Find the strain along [0001] under uniaxial stress at which AlCuO2 (R-3m) has a volume per atom of 9.93 Å³, within 0.01 Å³. The runs use PBEsol in GPAW. We may compute the crystal at -2, -1, 0, +1 and +2 % and at no other setting.

Run 1, at 0 %, gives 10.02 Å³.

The value is too high. We know that stretching a crystal usually gives it more volume, so -2 % is the setting to try, and it yields 9.93 Å³. The result meets the target 9.93 Å³ within the tolerance, so no further run is needed.